Target: a lattice parameter b of 14.445 Å for Cs2SiP2 (Ibam), within 0.010 Å. Setting: share of P replaced by As. Method: MACE-MPA-0 in MACE 0.3.16. Calculations are available only at 0, 25, 50, 75 and 100 %.

The search begins at 50 %, with a result of 14.378 Å. The value lies below the target. A second run, at 100 %, gives 14.527 Å and shows the direction. A linear estimate from the last two runs gives about 72 %. We run at 75 %, the closest setting, and obtain 14.444 Å. This value is close enough to 14.445 Å. The search is complete after three runs.